Which of 12 crystals that contain cobalt has a longitudinal speed of sound of 6.139 km/s, to within 0.080 km/s? To answer this, candidates are calculated one after another with MACE-MPA-0 in MACE 0.3.16. For each candidate, the mean nearest-neighbour distance is available from earlier calculations. The values are as follows.

```
candidate,structure,mean nearest-neighbour distance (Å)
SrCo2AsP,Pmmn,2.43
TaCo8NiMo2,Pmm2,2.53
MnCo2NiB4,Pm,1.96
Al4CoPt,P4/mmm,2.48
Fe3Co4Ni2Si3,P-3m1,2.42
AlCoRu,I4mm,2.50
FeCo5Pt6,Cmmm,2.67
Al3CoNiRu,P4mm,2.51
Al5CoIr,Cm,2.53
MnFeCoNi,P2/m,2.50
ZnCoTe2,P-4m2,2.56
Co3PtRuSi10,Imm2,2.33
```

The choice of candidates is guided by earlier results for crystals that contain cobalt, in which a larger mean nearest-neighbour distance mostly accompanies a lower longitudinal speed of sound.

The first calculation, for Al5CoIr, gives 5.254 km/s. The value is below the target. A smaller mean nearest-neighbour distance is therefore sought, and Fe3Co4Ni2Si3 (2.42 Å) is calculated next, giving 6.112 km/s. This crystal therefore meets the target of 6.139 km/s, and the search concludes after two runs.